The question here is which biaxial strain in the (001) plane gives MgCr4O8 (F-43m) an in-plane stress of -1.4 GPa, to within 0.1 GPa. Calculations with PET-OMat-S, run in UPET, are used to answer it. Within this protocol, a run can be made at each of -1, -0.5, +0.5 and +1 %, and at no setting outside this list.

At +0.5 %, the starting point, the calculation gives 0.6 GPa.

So far the result is too high. It is known that more stretching needs more tensile stress. The search therefore continues with -1 %, and the calculation returns -1.4 GPa.

The result lies close enough to the target of -1.4 GPa, and the search stops after two runs.